Calculations with PBEsol, performed in Quantum ESPRESSO, are used to locate the biaxial strain in the (110) plane at which TiCo2Ir (P4/mmm) has a density of 12.340 g/cm³, within 0.020 g/cm³. Within this study, a crystal can be computed at -1, -0.5, 0, +0.5 and +1 % only.

At +1 %, the starting point, the calculation returns 12.157 g/cm³.

It is well established that stretching a crystal usually lowers its density. As the current result was too low, the setting 0 % was the sensible next choice, and it returned 12.327 g/cm³.

With this result inside the tolerance, the search is complete after two runs.